# Adjustment of the mean nearest-neighbour distance of Ru (hcp) by variation of the pressure

This page records a search for the pressure that gives Ru (hcp) a mean nearest-neighbour distance of 2.6309 Å, within 0.0020 Å. All runs were made with PBE in CP2K. Runs can be performed at the following settings only: 0, 4, 8, 12 and 16 GPa.

At 0 GPa, a value of 2.6697 Å is found in the first run.

It is known that pressure usually brings the atoms closer together. With the current value too high, the search was therefore moved to 4 GPa, which gave 2.6592 Å.

The linear estimate from the last two runs is about 14.8 GPa. At 16 GPa, the closest setting available, 2.6310 Å is obtained.

The result lies close enough to the target, and no further runs are needed. In total, three runs were made.